### Finding the pressure that gives ZnO (P4_2/mnm) the desired minimum direct gap

At which pressure does the minimum direct gap of ZnO (P4_2/mnm) come to 0.685 eV, within 0.004 eV? The question was answered with PBEsol calculations carried out in VASP 6.6.1. Runs are available at 0, 1.5, 3, 4.5 and 6 GPa and at no other settings, which means the setting in question can only be one of these.

The initial run is made at 1.5 GPa and gives 0.706 eV. As the result is too high and the direction of change is not yet known, the next run is placed at 4.5 GPa, which yields 0.747 eV. A linear estimate from the last two results places the target near 0.0 GPa. The closest setting available is 0 GPa, where the value is 0.685 eV. The result is within the tolerance of the target, which concludes the search.

For reference, the runs discussed so far are listed below in chronological order.

| pressure (GPa) | minimum direct gap (eV) |
|---|---|
| 1.5 | 0.706 |
| 4.5 | 0.747 |
| 0 | 0.685 |